## Choosing the pressure that gives SiGeN2F2 (Cmmm) a target lattice parameter a

At which pressure does SiGeN2F2 (Cmmm) reach a lattice parameter a of 5.8349 Å, within 0.0030 Å? This is answered with PBE+D3(BJ) calculations in VASP. Only the settings 0, 1.5, 3, 4.5 and 6 GPa are available for calculation.

A first calculation at 3 GPa gives 5.8201 Å. The search has so far given a value that is too low. We used the fact that pressure usually shortens the lattice parameters to choose the next setting. That setting is 1.5 GPa. The result is 5.8362 Å. This result matches the target of 5.8349 Å within the tolerance. The search ends here, after two runs. An interpolation between the runs gives about 1.62 GPa for exactly 5.8349 Å.